Target: a density of 7.006 g/cm³ for HfGeSn2N4 (Cm), within 0.004 g/cm³. I vary the strain along [100] under uniaxial stress and calculate with PBE, using CP2K. Runs are possible at 0, +0.75, +1.5 and +2.25 % only.

I begin with 0 % and get 7.036 g/cm³. I need to correct a value that is too high. Given that stretching a crystal usually lowers its density, the setting to try is +1.5 %. It yields 6.976 g/cm³. A straight line through the last two runs reaches the target at about +0.75 %. The nearest setting available is +0.75 %, which gives 7.006 g/cm³. This is close enough to 7.006 g/cm³. The search ends after three runs.

Below are all runs, in the order in which I ran them.

```
strain (%)  density (g/cm³)
0                     7.036
1.5                   6.976
0.75                  7.006
```